Finding a crystal with a set density of states near the Fermi level among crystals that contain titanium

Among 15 crystals that contain titanium, the aim was a density of states near the Fermi level of 0.389 states/eV per atom to within 0.030 states/eV per atom. Each candidate was calculated in turn with PBEsol in VASP 6.6.1. Each candidate's volume per atom, taken from earlier calculations, is given in the table.

```
candidate,structure,volume per atom (Å³)
ZrTi2,P6/mmm,18.6
TiCo3Ru3Mo,P-4m2,12.5
TiTa3C4,Pm-3m,10.7
TiTa2Cr2C5,I4/mmm,9.9
Y3TiO6,P-62m,16.8
Ti2TaVSi4,Pmm2,14.2
TiVN2,C2/m,8.9
Ti2Sn2Pb3C3,P3m1,20.4
Ti2SiGe3,P3m1,19.0
TiNbPb2O6,Pmm2,12.7
TiCrN2,Pmm2,8.6
Ti2Si,P-62m,15.3
Ti2VMn4W,R-3m,12.4
TiTa2W2C5,I4/mmm,10.5
TiWO4,Cmmm,10.8
```

For crystals that contain titanium, a larger volume per atom had mostly come with a higher density of states near the Fermi level in earlier results, so the search followed that trend.

The first candidate was TiTa2Cr2C5, with a density of states near the Fermi level of 0.542 states/eV per atom.

This was too high, so the next candidate had a smaller volume per atom: TiCrN2, at 8.6 Å³. It gave 0.189 states/eV per atom.

A straight line through the last two results put the target at a volume per atom of about 9.3 Å³. Of those left, TiVN2 came nearest, at 8.9 Å³, and gave 0.383 states/eV per atom.

With this result the crystal was identified, and the search was complete.